We searched for the biaxial strain in the (001) plane at which LiTiPbH6 (F-43m) had a density of 4.303 g/cm³, allowing a deviation of 0.010 g/cm³. All runs used PET-OMat-S in UPET 0.3.1. We could only run calculations at -2, -1, 0, +1 and +2 %, so we limited the search to these settings.

The first run, at 0 %, gave 4.242 g/cm³.

At this point the value was too low. We knew that stretching a crystal usually lowers its density, so we chose -2 % as the next setting, on the side that this pointed to. It gave 4.350 g/cm³.

We drew a straight line through the last two results. It crossed the target at about -1.1 %, so we ran the nearest available setting, -1 %, and got 4.297 g/cm³.

This met the target of 4.303 g/cm³ within the tolerance, so we stopped.

The runs described so far are gathered in the following table, in the order in which they were done.

```
strain (%)  density (g/cm³)
0                     4.242
-2                    4.350
-1                    4.297
```